The aim of this series is to determine at which biaxial strain in the (0001) plane the density of Sn3Se2S4 (P3m1) reaches 4.917 g/cm³, within 0.007 g/cm³. Calculations with PBE+D3(BJ) in GPAW are used to answer this. The available settings are limited to 0, +1.2, +2.4 and +3.6 %, and calculations at intermediate values are not possible.

The initial run was made at 0 % and produced 5.061 g/cm³.

Because stretching a crystal usually lowers its density, a value that is too high indicates which side of the range to pursue. The run at +2.4 % was chosen on that basis and yields 4.954 g/cm³.

A straight line through the last two runs reaches the target at about +3.2 %. The nearest available setting is +3.6 %, which gave 4.915 g/cm³.

The result is within the tolerance, so no further runs are required.